# Selecting from crystals of space group P2_1/m that contain sulfur by maximum zone-centre phonon frequency without LO shift

Which of 9 crystals of space group P2_1/m that contain sulfur has a maximum zone-centre phonon frequency without LO shift of 279.70 cm⁻¹, within 8.00 cm⁻¹? The maximum zone-centre phonon frequency without LO shift is calculated for one candidate at a time with PBE+D3(BJ) in VASP 6.6.1. The volume per atom of each candidate is known from earlier calculations and is listed below.

<table>
<tr><th>candidate</th><th>volume per atom (Å³)</th></tr>
<tr><td>Ga2SeS</td><td>22.25</td></tr>
<tr><td>In2SeS</td><td>24.59</td></tr>
<tr><td>CdSCl</td><td>22.31</td></tr>
<tr><td>Al2SeS</td><td>23.10</td></tr>
<tr><td>ZrS3</td><td>20.24</td></tr>
<tr><td>GeSeS</td><td>20.92</td></tr>
<tr><td>HfSeS</td><td>23.02</td></tr>
<tr><td>HfS3</td><td>19.84</td></tr>
<tr><td>TiS3</td><td>17.77</td></tr>
</table>

The selection is guided by a trend seen in earlier results for crystals of space group P2_1/m that contain sulfur: those with a larger volume per atom tend to have a lower maximum zone-centre phonon frequency without LO shift.

For the first candidate, Al2SeS, the maximum zone-centre phonon frequency without LO shift comes out as 473.83 cm⁻¹. Being too high, the last result points to a larger volume per atom. In2SeS, with 24.59 Å³, is calculated next and gives 283.82 cm⁻¹. This is the crystal that was sought, and the search ends here.